The question is at which biaxial strain in the (001) plane the strain normal to the plane of Si2GeSn (P-4m2) reaches -2.03 %. A tolerance of 0.30 % is allowed. Calculations with CHGNet 0.3.0 in the chgnet package answer it. We can run the calculation at -2, -1, +1 and +2 %, and at no other setting.

First run: at +2 %, the value is -2.74 %. The value so far is too low. We know that a crystal that is stretched in a plane usually gets thinner across it. The next setting is therefore +1 %. It gives -1.21 %. The settings +1 % and +2 % are neighbours. The target -2.03 % lies between their results. Neither result is within the tolerance. The closest is +2 %, with -2.74 %. A straight line between the two results reaches the target at about +1.5 %.